**Searching crystals with the spinel structure for one with a wanted lattice parameter a**

Here is how I searched the 8 crystals with the spinel structure for one with a lattice parameter a of 9.3504 Å, to within 0.1000 Å. Each lattice parameter a was calculated separately with MACE-MPA-0 in MACE.

The mean atomic mass was known beforehand for all candidates, and I have listed it in the table below.

```
candidate  mean atomic mass (u)
In2FeS4                    59.1
Cr2CdS4                    49.2
Cr2CuS4                    42.3
Sc2CdO4                    38.0
MgCr2Se4                   63.5
LiTi2Te4                   87.6
ZnCr2O4                    33.3
La2CdS4                    74.1
```

Among crystals with the spinel structure, a higher mean atomic mass has mostly gone with a larger lattice parameter a in earlier results, which helped decide which candidate to try.

To begin with I took Cr2CuS4, which gave 9.8982 Å.

This was too high, which called for a lower mean atomic mass. I chose ZnCr2O4 at 33.3 u, and the result was 8.4688 Å.

On a straight line through the previous two points the target falls at a mean atomic mass of about 38.9 u. Taking the nearest candidate left, Sc2CdO4 (38.0 u), gave 9.0652 Å.

No match turned up. Based on the rule behind the search and on what we have so far, the mean atomic mass of the crystal we are after ought to lie between 38.0 u and 42.3 u. The untried candidates all fall outside that range, so the search stops here, with Sc2CdO4 at 9.0652 Å as the closest result.